The task is to find which of 10 crystals that contain magnesium has a maximum zone-centre phonon frequency without LO shift of 260 cm⁻¹, within 20 cm⁻¹. The maximum zone-centre phonon frequency without LO shift is calculated for one candidate at a time with MACE-MPA-0 in MACE 0.3.16.

Values of volume per atom for each candidate, from earlier calculations, are listed below.

| candidate | volume per atom (Å³) |
|---|---|
| MgTi3 (Cu3Au type) | 17.882 |
| MgMo (CsCl type) | 17.366 |
| Mg4PbAs2P2 (P4/mmm) | 24.522 |
| Ba2Mg (I4/mcm) | 50.416 |
| MgZn6O7 (Imm2) | 12.386 |
| Mg4HfTiO8 (C2/m) | 11.511 |
| MgZn2Te3 (P6_3mc) | 31.516 |
| Mg2HgS3 (P6_3mc) | 24.539 |
| MgNb2O6 (Cmmm) | 12.032 |
| MgSc4P4O (P-43m) | 19.145 |

Earlier results for crystals that contain magnesium show that those with a larger volume per atom mostly have a lower maximum zone-centre phonon frequency without LO shift. This guides the choice of candidates. The first candidate is Mg4PbAs2P2. Its maximum zone-centre phonon frequency without LO shift comes out as 410 cm⁻¹. Above target. Next is MgZn2Te3, with a larger volume per atom (31.516 Å³). Result: 259 cm⁻¹. The crystal therefore matches the target, and no further candidates are needed.